### Dependence of the mean nearest-neighbour distance of W2MoSi6 (C222) on the biaxial strain in the (100) plane

The question here is which biaxial strain in the (100) plane gives W2MoSi6 (C222) a mean nearest-neighbour distance of 2.5665 Å, within 0.0010 Å. It is answered by a series of PET-OMAD-S calculations in UPET 0.3.1. Calculations are available only at the settings 0, +0.5, +1 and +1.5 %.

Starting at 0 %, the calculation produces 2.5566 Å.

It is established that stretching a crystal usually moves its atoms apart. Since the value so far is too low, the search moved to +1 %, where the calculation gave 2.5755 Å.

The last two results, joined by a straight line, point to about +0.52 %. Since the nearest available setting is +0.5 %, the next run is made there. It gives 2.5661 Å.

That result is within the tolerance, and the search is complete after three runs.

All of the runs described so far are collected in the following table in the order in which they were made.

```
strain (%)	mean nearest-neighbour distance (Å)
0	2.5566
1	2.5755
0.5	2.5661
```